The target is a longitudinal speed of sound of 10.25 km/s, with a tolerance of 0.20 km/s, and the candidates are 11 crystals of space group R-3m. Their longitudinal speed of sound is calculated individually with PBE in the unnamed plane-wave code. The table below gives the known mean atomic mass of every candidate.

```
candidate,mean atomic mass (u)
Hf3Ge3N8,61.8
GaInN2,53.1
Sc2CN,29.0
Ga6As,70.5
Y3In2N5,56.6
Ta5W2C7,96.9
CdPbTe2,143.7
Ti2MnB6,23.9
LuYSe2F2,76.6
Zr3Ge3N8,43.1
Zr3Ta2C5,69.6
```

The selection relies on a trend found earlier for crystals of space group R-3m: a higher mean atomic mass mostly accompanies a lower longitudinal speed of sound.

Starting with Ga6As, one obtains 4.04 km/s. The result falls short of the target. The next candidate is therefore Ti2MnB6, whose mean atomic mass is lower at 23.9 u. Its result is 10.27 km/s. Since this crystal matches the target of 10.25 km/s, the search concludes with it.